## Matching the minimum direct gap of BN (wurtzite) to a target value through the biaxial strain in the (0001) plane

The biaxial strain in the (0001) plane at which the minimum direct gap of BN (wurtzite) reaches 7.975 eV, within 0.020 eV, is sought by calculations with PBEsol in Elk. Calculations are available for -0.75, 0, +0.75 and +1.5 % only.

The first calculation, at 0 %, results in 8.208 eV. Too high a value is obtained, so a second run is made at +0.75 % to establish the direction. The result is 8.100 eV.

A straight line through the last two runs reaches the target at about +1.62 %. The nearest available setting, +1.5 %, gives 7.977 eV. This is within the tolerance, and the search is ended.